The task was to determine at which strain along [110] under uniaxial stress Sr3Hf2O7 (I4/mmm) has a minimum direct gap of 3.988 eV to within 0.005 eV. I answered it with PBE runs in CP2K. The geometries come from a prior relaxation with PBEsol. My runs are restricted to a fixed set of settings, namely -2, -1, 0, +1 and +2 %.

I began with a run at 0 %, which gave 4.022 eV. The value is above the target. To find the direction, I tried −2 %, which gave 4.055 eV. From a straight line through the last two runs I expected the target near +2.1 %. The run at +2 %, the nearest setting, gave 3.947 eV. The target lies between the results at 0 % and +2 %, so I ran +1 % next. It gave 3.990 eV. The result lies within the tolerance of the target, so no further runs are needed. Interpolating between the runs, exactly 3.988 eV would be reached at about +1.05 %.